## Which of the ruthenium-doped crystals has the wanted substitution energy

Search among 14 ruthenium-doped crystals for one with a substitution energy of 8.0 eV, with a tolerance of 0.3 eV. The substitution energy of each candidate is calculated in turn, with r2SCAN in the unnamed code.

The table below collects the distance to the site's neighbours of each candidate, known from previous calculations.

```
candidate  crystal structure                      defect  mean distance to neighbours (Å)
Al2O3                   R-3c  Ru-doped, cell of 70 atoms                             2.03
Ta2O5                   Cmmm  Ru-doped, cell of 28 atoms                             1.94
MoP2                  Cmc2_1  Ru-doped, cell of 36 atoms                             2.49
NbN                  WC type  Ru-doped, cell of 36 atoms                             2.32
ThIr3B2               P6/mmm  Ru-doped, cell of 36 atoms                             2.26
KNbO3                   Amm2  Ru-doped, cell of 40 atoms                             1.98
InAs             zinc blende  Ru-doped, cell of 32 atoms                             2.38
FeNi3             Cu3Au type  Ru-doped, cell of 32 atoms                             2.51
Ta3N5                   Cmcm  Ru-doped, cell of 48 atoms                             2.06
ZrV2             cubic Laves  Ru-doped, cell of 24 atoms                             2.54
Co3NiSi8                Cmmm  Ru-doped, cell of 24 atoms                             2.40
Rh                       fcc  Ru-doped, cell of 27 atoms                             2.67
TiCoNiSi6               P3m1  Ru-doped, cell of 36 atoms                             2.39
CuRh2Si              Heusler  Ru-doped, cell of 32 atoms                             2.52
```

Among ruthenium-doped crystals, a larger distance to the site's neighbours has mostly gone with a lower substitution energy in earlier results, so the choice is made with that in mind.

For Ru-doped Ta3N5, the first candidate, the calculated substitution energy is 6.0 eV.

With the value too low, Ru-doped Ta2O5 comes next for its smaller distance to the site's neighbours of 1.94 Å, and it gives 8.0 eV.

Found it. This crystal meets the tolerance after two runs.